Films with (11-20) faces that contain gallium: screening by density of states near the Fermi level

For 8 films with (11-20) faces that contain gallium, the question is which one has a density of states near the Fermi level of 1.27 states/eV per atom within 0.01 states/eV per atom. Runs use PBE with the unnamed code, one crystal at a time. The following values of mean nearest-neighbour distance come from earlier calculations on the candidates.

\begin{tabular}{lrrr}
\hline
candidate & crystal structure & film & mean nearest-neighbour distance (Å) \\
\hline
GaHg2PtPb2(11-20) & R-3m & 4.7 Å & 2.7568 \\
BaCaGa4P4(11-20) & P-3m1 & 5.9 Å & 2.4775 \\
GaAg2Sn(11-20) & P-6m2 & 4.8 Å & 2.7534 \\
CaGa2(11-20) & P6\_3/mmc & 9.0 Å & 2.7907 \\
Al2GaNi3(11-20) & – & 8 Å, Ga at the surface & 2.4587 \\
AlGaPN(11-20) & R3m & 5.2 Å & 1.9299 \\
SrAl2GaSi(11-20) & P-3m1 & 8.4 Å & 2.6636 \\
Zr3Hf2Ga(11-20) & – & 10 Å, Ga at the surface & 2.9709 \\
\hline
\end{tabular}

The candidates are films with (11-20) faces that contain gallium. Earlier results for films with (11-20) faces that contain gallium indicate that a larger mean nearest-neighbour distance mostly comes with a higher density of states near the Fermi level, and this guides which candidate is tried.

First candidate: SrAl2GaSi(11-20), giving 0.39 states/eV per atom.

Below target, so a larger mean nearest-neighbour distance is needed. Zr3Hf2Ga(11-20), at 2.9709 Å, gives 1.27 states/eV per atom.

With this result the crystal meets the target of 1.27 states/eV per atom, after two runs in all.